To find which of 14 films that contain sulfur comes within 0.10 eV of an electron affinity of 3.66 eV, I ran LDA in VASP 6.6.1 for one candidate at a time. The crystal structures had been relaxed with r2SCAN before these calculations. Earlier calculations already give the band gap of every candidate. They are listed below.

```
candidate          crystal structure    film  band gap (eV)
Pb3Se2S(001)                    Immm  12.8 Å          0.851
SrS(001)                   rock salt  17.9 Å          2.278
Ag2S3(100)                      Fdd2   9.0 Å          0.758
ZnCu2GeSe2S2(010)             Pmn2_1  13.2 Å          0.584
Zn3Se2S(100)                  Cmc2_1  17.6 Å          1.731
Mg4Se3S(11-20)                 P-6m2   4.5 Å          2.484
ZrS2(100)                     Pca2_1   9.6 Å          1.175
KCSN(010)                       Pbcm   9.9 Å          4.106
Cd3SeS2(100)                    Imm2   8.4 Å          1.432
CaSO4(100)                      Cmcm   3.5 Å          5.104
Ba2MgSO6(110)                  Fm-3m  11.0 Å          1.165
SnSeS(110)                      Imma  10.6 Å          0.487
CdS(10-10)                  wurtzite  10.7 Å          1.314
ReMoTe2S2(110)                  Imm2  10.0 Å          0.182
```

Among films that contain sulfur, a larger band gap has mostly gone with a smaller electron affinity in earlier results. That guided the choice here. SnSeS(110) comes first. The calculation gives 5.53 eV. Since the value is too high, the next choice is Mg4Se3S(11-20), whose band gap is larger at 2.484 eV. The result is 3.60 eV. So this crystal is the one that was wanted, and no further candidates need to be checked.